This search goes through 14 crystals that contain sulfur, calculating the band gap of each in turn with PBEsol in Quantum ESPRESSO 7.5, until one reaches 0.65 eV within 0.09 eV. Each candidate's formation energy, known from earlier calculations, is shown in the table.

```
candidate           formation energy (eV/atom)
Tl2Cu2SnS4 (Ibam)                        −0.33
Na6CS (Pmmm)                              0.15
CoCuSO (Cm)                              −0.37
La6Ag2SiGeS14 (P3)                       −1.63
BaSn2PbS4 (C2/m)                         −0.88
K8SeS3 (Pm-3m)                           −1.08
LiVS2 (C2/m)                             −1.18
Tl3AsS3 (R3m)                            −0.29
RbNaS (P4/nmm)                           −1.09
TaS (NiAs type)                          −0.87
Ba2Au2CS (P-6m2)                         −0.21
LaNbS4 (C2/c)                            −1.42
ZnS (P6_3mc)                             −0.82
Pb3SeS2 (I4/mmm)                         −0.55
```

Among crystals that contain sulfur, earlier results show that a higher formation energy mostly goes with a smaller band gap, and the choice follows this.

1. The first candidate is K8SeS3, and its band gap comes out as 2.30 eV.
2. With the value too high, Ba2Au2CS is tried next for its higher formation energy of −0.21 eV/atom. Result: 0.00 eV.
3. That is too low, so a crystal with a lower formation energy is next: Pb3SeS2, whose formation energy is −0.55 eV/atom. It gives 0.15 eV.
4. With the value too low, TaS is tried next for its lower formation energy of −0.87 eV/atom. Result: 0.00 eV.
5. Against expectation, TaS lands further from the target. Clearly formation energy alone does not decide, and the search continues. With the value too low, BaSn2PbS4 is tried next for its lower formation energy of −0.88 eV/atom. Result: 0.70 eV.

That matches the target of 0.65 eV, so this is the crystal the search was looking for. Total: five runs.